This search targets an in-plane stress of -2.98 GPa (within 0.30 GPa) for TaW (Cmme), varying the biaxial strain in the (100) plane. All runs use PET-OMAD-S in UPET. Runs can be performed at -1, -0.5, +0.5 and +1 %, but not at any intermediate setting.

The first calculation, at +0.5 %, yields 1.46 GPa.
The result so far is too high. Since more stretching needs more tensile stress, we move to -0.5 %, which gives -1.45 GPa.
The last two runs suggest, on a straight line, a setting of about -1.03 %. We use -1 % and get -2.92 GPa.
That result meets the target of -2.98 GPa within the tolerance, and we stop after three runs.